# In search of the right biaxial strain in its plane: the band gap of Bi2Te2S (single layer)

At which biaxial strain in its plane does the band gap of Bi2Te2S (single layer) come to 1.654 eV, within 0.020 eV? I tried to answer this with GLLB-SC calculations in GPAW 26.7.0. I used crystal structures that had already been relaxed with PBE. The settings available to me were limited to 0, +1, +2 and +4 %.

The first calculation, at 0 %, comes out at 1.724 eV. At the edge of the available range, the first setting gives a value above the target. The search is thus restricted to one side. Setting +2 % is tried next and yields 1.596 eV. Drawing a straight line through the last two results, I expect the target near +1.1 %. I ran the closest available setting, +1 %, and got 1.645 eV. That result lies within the tolerance, so three runs were all it took.